# Control of volume per atom in AlSb (zinc blende) by biaxial strain in the (001) plane

Calculations with r2SCAN in VASP are used to find the biaxial strain in the (001) plane that brings the volume per atom of AlSb (zinc blende) to 30.022 Å³ within 0.060 Å³. Calculations are available only at the following settings: 0, +1.5, +3 and +4.5 %.

At 0 %, the initial run gives 29.553 Å³. At this stage the result is too low. It is known that stretching a crystal usually gives it more volume. The search therefore moves to +3 %, where the value is 30.440 Å³.

A linear estimate from the last two runs places the target near +1.6 %. The run is therefore made at +1.5 %, the closest available setting, and gives 30.009 Å³. This satisfies the tolerance, and the search is concluded.

The table below lists each run described above, in the order performed.

```
strain (%),volume per atom (Å³)
0,29.553
3,30.440
1.5,30.009
```